# Searching films that contain bismuth for a wanted ionisation energy

The task is to find a crystal among 12 films that contain bismuth whose ionisation energy is 5.52 eV. A deviation of 0.09 eV is allowed. We calculate one candidate after another with LAK in VASP. Before these calculations, all structures were relaxed with PBEsol.

Previous calculations provide the band gap for all candidates. They are listed in the following table.

| candidate | crystal structure | film | band gap (eV) |
|---|---|---|---|
| MgTiBi2O6(11-20) | R-3 | 11.3 Å | 2.4 |
| NaBiS2(11-20) | R-3m | 8.0 Å | 2.2 |
| BiAsO4(001) | I4_1/a | 5.8 Å | 3.3 |
| Na2YBiS4(11-20) | – | 8 Å, Y at the surface | 3.2 |
| AgBi2S3Cl(010) | P2_1/m | 4.0 Å | 1.9 |
| Na3Bi(0001) | P6_3/mmc | 19.3 Å | 0.2 |
| B3BiSbAs(11-20) | P3m1 | 7.3 Å | 0.5 |
| BiSb(11-20) | R3m | 8.9 Å | 0.2 |
| BiSbTe2Se(010) | Cm | 6.4 Å | 0.3 |
| BaAgBi(11-20) | P6_3/mmc | 9.8 Å | 0.4 |
| Al3BiAs2(100) | I-4m2 | 8.3 Å | 0.7 |
| Na2BiSbS4(11-20) | – | 8 Å, Sb at the surface | 2.2 |

Among films that contain bismuth, a larger band gap mostly goes with a higher ionisation energy. This is known from earlier results. It guides the choice of candidates.

B3BiSbAs(11-20) is calculated first. Its ionisation energy is 4.75 eV. We are below the target. Next is Al3BiAs2(100), with a larger band gap of 0.7 eV. Its result is 4.70 eV. Here the rule of thumb does not hold. The result for Al3BiAs2(100) went the wrong way. The band gap is not the only thing that counts. We try further candidates. We are below the target. Next is AgBi2S3Cl(010), with a larger band gap of 1.9 eV. Its result is 5.58 eV. This crystal meets the tolerance. The search ends after three runs.